## Screening crystals of space group P6_3mc that contain selenium for a given formation energy

Which of these 11 crystals of space group P6_3mc that contain selenium has a formation energy of -0.704 eV/atom, within 0.020 eV/atom? We calculate the formation energy with PBE in GPAW, one candidate at a time. Before starting, it helps to look at what is already known. The volume per atom of each candidate has been calculated before and is given below.

```
candidate  volume per atom (Å³)
Hg2SeS                    28.93
Zn2SeS                    21.77
Zn3Se2S                   22.36
ZnSe                      23.55
MgSe                      26.93
Cd3Te2Se                  33.74
ZnHgSe2                   26.98
MgZnSe2                   25.20
Zn3Te2Se                  27.40
ZnPbSeS                   26.46
Cd4Te3Se                  34.24
```

Earlier results for crystals of space group P6_3mc that contain selenium show that those with a larger volume per atom mostly have a higher formation energy. We use this to guide the choice.

The first candidate is Zn3Se2S, and its formation energy comes out as -0.734 eV/atom.

Too low. We therefore choose ZnSe, with a larger volume per atom of 23.55 Å³, and obtain -0.710 eV/atom.

This crystal meets the target of -0.704 eV/atom within the tolerance, so it is the one we were looking for. The search took two runs.